### Setting the mean nearest-neighbour distance of Li7Sn2 (Cmmm) by means of strain along [010] under uniaxial stress

At which strain along [010] under uniaxial stress does the mean nearest-neighbour distance of Li7Sn2 (Cmmm) come to 2.746 Å, within 0.001 Å? The search answers this with r2SCAN+rVV10 calculations in VASP. Calculations are available only at 0, +0.5, +1 and +1.5 %.

The search starts at 0 %. The result is 2.735 Å. A result that is too low calls for a change of setting. The change is chosen because stretching a crystal usually moves its atoms apart. +0.5 % is taken next. It yields 2.740 Å.

A straight line through the last two runs reaches the target at about +1.10 %. The nearest available setting is +1 %. It gives 2.746 Å. The result matches the target of 2.746 Å within the tolerance. No further run is needed.

The following table repeats the runs from the text. Their order matches the order in which they were made.

```
strain (%)  mean nearest-neighbour distance (Å)
0                                         2.735
0.5                                       2.740
1                                         2.746
```